We have 8 crystals of space group Fm-3m. We want one with a density of states near the Fermi level of 0.470 states/eV per atom, give or take 0.007 states/eV per atom. Each candidate is calculated separately with SCAN in GPAW.

Earlier calculations give the volume per atom of each candidate. The table below lists these values.

| candidate | volume per atom (Å³) |
|---|---|
| Ba3Sb | 41.6 |
| Li3Pb | 18.4 |
| NaLi3 | 25.1 |
| Li3Cd | 18.0 |
| Li3In | 18.1 |
| Cu3Sb | 14.5 |
| LaMg3 | 26.3 |
| Li3Zn | 16.2 |

Here is a useful pattern from earlier results. Among crystals of space group Fm-3m, the density of states near the Fermi level is mostly higher when the volume per atom is larger. This guides the search.

The first candidate is Li3Cd. Its density of states near the Fermi level comes out as 0.431 states/eV per atom.

This result is too low. So we pick a crystal with a larger volume per atom. We choose Li3Pb, whose volume per atom is 18.4 Å³. It gives 0.307 states/eV per atom.

With Li3Pb, we got further from the target. The rule of thumb did not work here. Other things besides the volume per atom matter. The search goes on. A larger volume per atom should raise the result, so NaLi3 (25.1 Å³) follows and gives 0.439 states/eV per atom.

A straight line through the last two results puts the target at a volume per atom of about 26.7 Å³. Of the remaining candidates, LaMg3 comes nearest (26.3 Å³), and it gives 0.473 states/eV per atom.

LaMg3 is the answer. It gives 0.473 states/eV per atom, which meets the target of 0.470 states/eV per atom. This took four runs.